Among 12 crystals that contain indium, we look for a formation energy of -1.5340 eV/atom. A deviation of up to 0.0400 eV/atom is accepted. Candidates are calculated one by one with PET-OMAD-S, using UPET. The mean atomic mass is already known for each candidate. The table lists it.

```
candidate    structure  mean atomic mass (u)
Al3Ga2In3N8         Cm                    42
Sc3AlIn2N6        C2/m                    40
Sc4AlInN6         C2/m                    34
Al3Ga3InN7          Cm                    36
Li2In2Te3S          C2                    82
Ga2In2As3P        Fmm2                    78
GaIn4BAs6           Cm                    82
In4SbP3            R3m                    84
ScInN2           I-42d                    47
AlGa4InSb6          Cm                    96
AlGaInSb3         Imm2                    96
AlGa2In3Sb6       C222                   103
```

Earlier results for crystals that contain indium show that a higher mean atomic mass mostly goes with a higher formation energy. This guides the choice. We start with AlGa2In3Sb6. The result is -0.0866 eV/atom. Above the target. Next candidate: Sc4AlInN6, with a lower mean atomic mass of 34 u. Result: -1.5245 eV/atom. So this is the crystal we were looking for.